Share of Ca replaced by Mg as a means of setting the mean nearest-neighbour distance of CaF2 (fluorite)

Calculations with r2SCAN, run in VASP, are used to locate the share of Ca replaced by Mg at which the mean nearest-neighbour distance of CaF2 (fluorite) comes to 2.12 Å, with a tolerance of 0.01 Å. Calculations are available at 0, 25, 50, 75 and 100 % and at no other settings.

We begin at 75 %, where the calculation yields 2.17 Å.

This is too high. Since a single run does not show in which direction to move, a second run is made at 25 %. It gives 2.25 Å.

Going in the opposite direction, to 100 %, gives 2.12 Å, since the previous step had led the wrong way.

The target of 2.12 Å is thereby met within the tolerance, after three runs in all.